Using SIESTA 5.4.2 with AM05, we screen 13 crystals that contain sulfur one by one for a density of 6.24 g/cm³ within 0.10 g/cm³. For guidance, the mean atomic mass of each candidate is listed:

<table>
<tr><th>candidate</th><th>structure</th><th>mean atomic mass (u)</th></tr>
<tr><td>CaMnSeS</td><td>R3m</td><td>51.5</td></tr>
<tr><td>TlBiSeS</td><td>C2/m</td><td>131.1</td></tr>
<tr><td>Cu2ZnSnS4</td><td>P-42m</td><td>54.9</td></tr>
<tr><td>CdHgS2</td><td>Ima2</td><td>94.3</td></tr>
<tr><td>Mg3ZnS4</td><td>P4/mmm</td><td>33.3</td></tr>
<tr><td>Zn3CdS4</td><td>P-43m</td><td>54.6</td></tr>
<tr><td>MgCd4HgSe3S3</td><td>Cm</td><td>84.0</td></tr>
<tr><td>NaAgS</td><td>Cmcm</td><td>54.3</td></tr>
<tr><td>CsS3Cl</td><td>R3m</td><td>52.9</td></tr>
<tr><td>CaS</td><td>rock salt</td><td>36.1</td></tr>
<tr><td>Nb2S5</td><td>Pmmn</td><td>49.4</td></tr>
<tr><td>BaCd2S3</td><td>Cmmm</td><td>76.4</td></tr>
<tr><td>ZnS</td><td>rock salt</td><td>48.7</td></tr>
</table>

Guided by earlier results, in which crystals that contain sulfur with a higher mean atomic mass mostly show a higher density, the search proceeds accordingly.

TlBiSeS is tried first, with a density of 7.66 g/cm³.

Since the value lies above the target, we turn to CdHgS2, whose mean atomic mass is lower at 94.3 u. It gives 6.26 g/cm³.

With this result, the crystal matching 6.24 g/cm³ is found.